Which of 11 crystals that contain aluminium has a Fermi velocity of 2.50 ×10⁵ m/s, within 0.08 ×10⁵ m/s? To answer this, the Fermi velocity is calculated with BLYP in VASP 6.6.1 for one candidate after another. Structural relaxation was done in advance with PBEsol, and these calculations start from the relaxed structures.

Each candidate's mean atomic mass is already available and is shown in the table below.

```
candidate         mean atomic mass (u)
Al2RhRu (P4/mmm)                    64
Ti2AlRu (P4/mmm)                    56
Ti2AlRh (P4/mmm)                    56
Ti2AlCo (P4/mmm)                    45
AlW3 (R-3m)                        145
Nb3Al (R-3m)                        76
AlMo3 (R-3m)                        79
AlRe3 (R-3m)                       146
Ti2AlCu (P4/mmm)                    47
Ta3Al (R-3m)                       142
AlAuTe2 (P3m1)                     120
```

Since earlier results for crystals that contain aluminium mostly pair a higher mean atomic mass with a higher Fermi velocity, the mean atomic mass of each candidate serves as a guide to its Fermi velocity. The search begins with AlMo3. Its Fermi velocity is 4.34 ×10⁵ m/s. That is too high. A candidate with a lower mean atomic mass is needed, so Ti2AlCu (47 u) comes next and gives 2.98 ×10⁵ m/s. This is too high, so the next candidate has a lower mean atomic mass: Ti2AlCo, whose mean atomic mass is 45 u. It gives 2.53 ×10⁵ m/s. This meets the target: Ti2AlCo gives 2.53 ×10⁵ m/s. In total, three runs were needed.